The question addressed here is what biaxial strain in the (001) plane gives TiCrCo4 (F-43m) a maximum atomic spin moment of 2.698 μB, allowing a deviation of 0.005 μB. It is answered by calculations with PW91 in SIESTA 5.4.2. All calculations start from structures relaxed with PBE. Runs can be carried out at -2.25, -1.5, -0.75 and 0 % and at no other settings.

The first run, at 0 %, gives 2.797 μB.
The value from the first run, taken at an end of the range, was too high. Since the search cannot go further in that direction, it proceeds to -1.5 %, where the value is 2.727 μB.
A linear estimate from the last two results places the target near -2.12 %, so the next run is made at -2.25 %, yielding 2.695 μB.
This agrees with the target of 2.698 μB within the tolerance, and the search ends after three runs.